At which pressure does the lattice parameter a of NiCu (P3m1) reach 2.484 Å, within 0.002 Å? MEAM calculations in LAMMPS 22 Jul 2025 answer this. Runs are possible at 0, 2, 4 and 8 GPa, and at no other setting.

The first run, at 0 GPa, gives 2.519 Å.

The current result is too high. We use the fact that pressure usually shortens the lattice parameters and choose 4 GPa as the next setting. This run gives 2.500 Å.

A straight line through the last two runs reaches the target at about 7.4 GPa. The nearest available setting, 8 GPa, gives 2.483 Å.

This matches the target 2.484 Å within the tolerance, so no further run is needed. The search uses three runs.